### Strain along [111] under uniaxial stress needed to reach a target mean nearest-neighbour distance in NaLiS (half-Heusler)

For NaLiS (half-Heusler), the question is which strain along [111] under uniaxial stress gives a mean nearest-neighbour distance of 2.6944 Å, within 0.0010 Å. Calculations with PW91, run in SIESTA, are used to answer it. Calculations are available only at the following settings: 0, +0.8, +1.6 and +2.4 %.

At 0 %, the starting point, the result is 2.7010 Å. The search began at one boundary of the settings, where the value proved too high. Moving to the only side left, it tries +0.8 % and finds 2.6947 Å. That result is close enough to the target of 2.6944 Å, and no further runs are needed.